Calculations with PBE in GPAW 26.7.0 show at which strain along [001] under uniaxial stress the minimum direct gap of KLaTi2O6 (Pmm2) comes to 2.49 eV, within 0.02 eV. We can compute results at -2.4, -1.2, 0, +1.2 and +2.4 %, and at no other setting.

The first run, at -1.2 %, gives 2.40 eV. This lies below the target. To learn which way to go, a second run follows at +1.2 %. It yields 2.55 eV. By a linear estimate from the last two runs, the target lies near +0.2 %. The closest setting is 0 %. Its result is 2.49 eV. The value falls within the tolerance. The search took three runs in all.